Target longitudinal speed of sound: a search among crystals of space group I-42d

The aim is to find, among 14 crystals of space group I-42d, one with a longitudinal speed of sound of 5.267 km/s within 0.100 km/s. Candidates are calculated one by one using PBE in the unnamed plane-wave code.

Each candidate's mean nearest-neighbour distance has already been calculated. The values are summarised in the table below.

```
candidate	mean nearest-neighbour distance (Å)
AlCuSe2	2.433
ZnSiP2	2.299
InAgSe2	2.653
InCuSe2	2.498
GeSe2	2.401
MnCdTe2	2.774
HfSe2	2.530
Hf2GeN4	1.933
ZnGeP2	2.365
ZnSiAs2	2.413
ZnGeAs2	2.479
ZnSnP2	2.437
AgInTe2	2.824
InAgS2	2.526
```

In earlier results for crystals of space group I-42d, crystals whose mean nearest-neighbour distance is larger mostly have a longitudinal speed of sound that is lower. This trend steers the search.

1. First, MnCdTe2 is calculated, giving 3.228 km/s.
2. As the value falls short of the target, a crystal with a smaller mean nearest-neighbour distance is chosen next. This is ZnGeAs2, at 2.479 Å, and the result is 4.619 km/s.
3. From the last two results, a linear estimate places the target at about 2.342 Å in mean nearest-neighbour distance. Among those left, ZnGeP2 is nearest, with 2.365 Å, and returns 5.871 km/s.
4. Linear estimate for the mean nearest-neighbour distance at the target: about 2.420 Å. Nearest remaining candidate: ZnSiAs2, at 2.413 Å, giving 5.206 km/s.

The value is close enough to 5.267 km/s, so this is the crystal required.